**Finding a target band gap among crystals that contain gallium**

The task is to find, among 8 crystals that contain gallium, one with a band gap of 0.332 eV, to within 0.080 eV. Each candidate is calculated separately with PBEsol in the unnamed code. Previous calculations provide the volume per atom of each candidate. They are listed in the table below.

| candidate | volume per atom (Å³) |
|---|---|
| Ga2InAsP2 (Cc) | 22.5 |
| Ga3AlN4 (Pm) | 11.1 |
| AlGa4As2P3 (R3m) | 21.2 |
| Al2Ga2Sb3As (R3m) | 27.2 |
| Sc3GaN4 (C2/c) | 10.8 |
| AlGaAu2S4 (I-4) | 20.6 |
| Al4GaInN6 (Cm) | 11.4 |
| GaInO3 (R32) | 11.2 |

For crystals that contain gallium, previous results suggest a simple guide: where the volume per atom is larger, the band gap is mostly smaller. The candidates are picked with this in mind. First calculated is AlGa4As2P3, and the result is 1.102 eV. Since the result lies above the target, we turn to a crystal with a larger volume per atom. This is Al2Ga2Sb3As, at 27.2 Å³, and it gives 0.279 eV. With this result the search is complete, and this is the crystal that was looked for.